Choice of the biaxial strain in the (100) plane for a wanted volume per atom in CoSbS (Pmn2_1)

The task is set for CoSbS (Pmn2_1). At which biaxial strain in the (100) plane does its volume per atom come to 17.176 Å³, within 0.030 Å³? Calculations with optB88-vdW in VASP are used to answer this. Only the settings -3, -2, -1 and 0 % are available for runs.

At 0 %, a first value of 17.386 Å³ is obtained.

The present value is too high. The side to search is set by a known relation: stretching a crystal usually gives it more volume. Accordingly -1 % is used. It yields 17.163 Å³.

The result is close enough to 17.176 Å³, and the search is complete.

If the runs are interpolated, 17.176 Å³ is reached at about -0.94 %.